For 9 crystals of space group Cmcm that contain platinum, the formation energy is not yet known. The crystal that reaches −0.56 eV/atom, within 0.04 eV/atom, is located by calculating the candidates successively with PBEsol in VASP 6.6.1.

Each candidate is listed below with its mean atomic mass, a quantity already known:

| candidate | mean atomic mass (u) |
|---|---|
| ZrPt | 143 |
| Pt6Si2Ge | 144 |
| Pt3Ge2 | 146 |
| SrIn2Pt | 128 |
| FeNi6Pt | 75 |
| LaPt | 167 |
| FeCo6Pt | 76 |
| Fe2CoPt | 91 |
| FePd6Pt | 111 |

Among crystals of space group Cmcm that contain platinum, a higher mean atomic mass has generally gone together with a lower formation energy in earlier results, and the search makes use of this.

1. For FeCo6Pt, the first candidate, the calculation yields 0.00 eV/atom.
2. This is too high, so a crystal with a higher mean atomic mass is taken next: FePd6Pt, whose mean atomic mass is 111 u. It gives −0.05 eV/atom.
3. Since the value is too high, Pt3Ge2 is calculated next, its mean atomic mass (146 u) being higher. The result is −0.45 eV/atom.
4. A straight line through the preceding two results points to a mean atomic mass of about 156 u. The candidate nearest this value is LaPt (167 u), for which −1.11 eV/atom is obtained.

The search is concluded with a negative result. According to the results so far and the rule applied, the mean atomic mass of the sought crystal ought to lie in the interval from 146 u to 167 u. Every untried candidate lies outside it. The closest value recorded is −0.45 eV/atom, for Pt3Ge2.